Calculations with PBEsol in VASP were used to establish at which pressure the mean nearest-neighbour distance of AlIr (CsCl type) comes to 2.5699 Å, with a tolerance of 0.0010 Å. Only the settings 0, 2, 4, 6 and 8 GPa can be used for the runs.

At 8 GPa, the first calculation yielded 2.5642 Å.

It is known that pressure usually brings the atoms closer together. Because the current value is too low, 6 GPa was chosen next, and it yielded 2.5704 Å. The required value of 2.5699 Å is reproduced within the tolerance. No further settings were tried.